# Biaxial strain in the (001) plane as a means to set the Fermi velocity of Cu3Rh (Cmmm)

r2SCAN calculations with VASP locate the biaxial strain in the (001) plane giving Cu3Rh (Cmmm) a Fermi velocity of 4.042 ×10⁵ m/s (tolerance 0.009 ×10⁵ m/s). Structures were relaxed beforehand with PBEsol. Calculations are available only at -1.5, -0.75, 0, +0.75 and +1.5 %.

The first run, at 0 %, gives 4.090 ×10⁵ m/s. This is too high, and one run does not show the direction, so a second run follows at -0.75 %. It gives 4.137 ×10⁵ m/s.

A straight line through the last two runs reaches the target at about +0.77 %. The nearest available setting, +0.75 %, gives 4.042 ×10⁵ m/s. With this result within tolerance, the search for 4.042 ×10⁵ m/s ends.

All runs described above are listed below in the order performed.

| strain (%) | mean Fermi velocity (×10⁵ m/s) |
|---|---|
| 0 | 4.090 |
| -0.75 | 4.137 |
| 0.75 | 4.042 |